## The biaxial strain in the (110) plane at which Al3GaIn2P6 (P-4m2) reaches a target band gap

We look for the biaxial strain in the (110) plane at which the band gap of Al3GaIn2P6 (P-4m2) reaches 1.377 eV within 0.020 eV, and answer this with PBE calculations in VASP 6.6.1. For the structures, we rely on a prior relaxation with PBEsol. The available settings are -3, -2, -1 and 0 %, and no others.

At 0 %, the first run yields 1.603 eV. A first result above the target at the outermost setting leaves only one direction open. The search therefore turns to -2 % and finds 1.421 eV. This moves toward the target without reaching it, so the next run lies further on, at -3 %. It gives 1.325 eV. Since -3 % and -2 % are adjacent settings whose results lie on either side of 1.377 eV, and neither lies within the tolerance, the search stops here. It reports -2 % as the closest, with 1.421 eV, and estimates from a straight line that the target corresponds to about -2.5 %.